The search covers 10 crystals of space group P6/mmm. The goal is a heat capacity at 300 K within 0.3 J/(K·mol of atoms) of 15.8 J/(K·mol of atoms), computed with PBEsol in VASP 6.6.1 for one candidate after another.

The mean atomic mass of each candidate is known in advance and given below.

\begin{tabular}{lr}
\hline
candidate & mean atomic mass (u) \\
\hline
LuB2 & 65.5 \\
TaGa2 & 106.8 \\
LaGa2 & 92.8 \\
Hf3TiB8 & 55.8 \\
TaB2 & 67.5 \\
HfNb3B8 & 45.3 \\
YSc3B8 & 25.9 \\
TaAl2 & 78.3 \\
YRu3B2 & 69.0 \\
MgSc3B8 & 20.5 \\
\hline
\end{tabular}

Earlier calculations on crystals of space group P6/mmm show mean atomic masses and heat capacities at 300 K rising mostly together: a higher mean atomic mass tends to come with a higher heat capacity at 300 K. The search relies on this.

LuB2 is calculated first and gives 17.8 J/(K·mol of atoms). The last result is above the target, so Hf3TiB8 follows, whose mean atomic mass of 55.8 u is lower. It yields 15.8 J/(K·mol of atoms). This crystal is the match, and the search concludes.